### Pressure as a control parameter for the change in volume per atom of Al (fcc)

For Al (fcc), the pressure is varied until the change in volume per atom comes within 0.60 % of -13.57 %, with each setting calculated in CP2K 2026.2 at the PBE+D4 level. Calculations can be performed only at 5, 10, 15 and 20 GPa.

At 5 GPa, a value of -4.93 % is obtained in the first run.

The first run was made at the extreme setting of the range, and the value obtained there was too high. Only settings on one side remain, so 15 GPa is run next. It gives -12.06 %.

The value moved toward the target without reaching it. The setting is therefore advanced further, to 20 GPa, where -14.82 % is obtained.

No setting meets the tolerance. The target of -13.57 % lies between the results for the neighbouring settings 15 GPa and 20 GPa, but neither result is close enough. The closest is 20 GPa, with -14.82 %. A straight line between the two results reaches the target at about 17.7 GPa.